At which pressure does the mean nearest-neighbour distance of Cs2AuSbCl6 (P4/mmm) reach 2.763 Å, within 0.002 Å? Calculations with PBEsol in the unnamed plane-wave code are used to find out. Runs can be done only at 0, 1, 2 and 3 GPa, and at no other settings.

First up is 0 GPa, giving 2.797 Å. The value so far is too high. Since pressure usually brings the atoms closer together, the next run uses 2 GPa, which gives 2.764 Å. This is close enough to 2.763 Å, and the search ends.